Among 10 crystals of space group P1 that contain selenium, a crystal with a band gap of 1.392 eV ± 0.050 eV is sought. Candidates are calculated one after another using VASP 6.6.1 at the r2SCAN+D3(BJ) level.

For each candidate, the mean nearest-neighbour distance has been obtained in earlier calculations. These values are listed here.

```
candidate       mean nearest-neighbour distance (Å)
In4Se3S                                        2.62
HfW2MoSe8                                      2.54
P8Se11S                                        2.26
GeSnSe2S2                                      2.31
ZrSn3Se3S5                                     2.58
Bi3Sb3Te3Se4S2                                 2.80
AlIn2Se3                                       2.49
GeSn3Se4S4                                     2.38
H2SeO3                                         1.21
Ge3SnSe4S4                                     2.29
```

For crystals of space group P1 that contain selenium, earlier results indicate that the band gap is mostly smaller where the mean nearest-neighbour distance is larger. The candidates are chosen on this basis. A first calculation for GeSnSe2S2 gave a band gap of 1.891 eV. As the last result is too high, AlIn2Se3, with a larger mean nearest-neighbour distance (2.49 Å), was calculated next and gave 1.400 eV. The value falls within the tolerance, so the search was stopped at this crystal.